A wanted Fermi velocity and where to find it among crystals that contain oxygen

Among 8 crystals that contain oxygen, we look for one whose Fermi velocity equals 3.2 ×10⁵ m/s to within 0.1 ×10⁵ m/s. The Fermi velocity is calculated with LDA in FLEUR MaX-R8.1, one candidate after another. All crystal structures had first been relaxed with r2SCAN+D3(BJ), and the calculations were then carried out on those structures.

The table below lists the mean atomic mass of every candidate, which is known in advance.

```
candidate  structure  mean atomic mass (u)
TaO2       CdI2 type                  71.0
ScAgO2        P4/mmm                  46.2
HgO        rock salt                 108.3
CoO2       CdI2 type                  30.3
InAuO2        P4/mmm                  85.9
CuO2            R-3m                  31.8
GaAgO2        P4/mmm                  52.4
AlAuO2        P4/mmm                  64.0
```

Earlier results for crystals that contain oxygen show that those with a higher mean atomic mass mostly have a higher Fermi velocity, and this guides our choice among the candidates.

Beginning with InAuO2, we find a Fermi velocity of 2.7 ×10⁵ m/s. Since the value is too low, the search turns to a higher mean atomic mass, choosing HgO (108.3 u). It gives 3.3 ×10⁵ m/s. Since this is within the tolerance of the target, this crystal is the one we were looking for.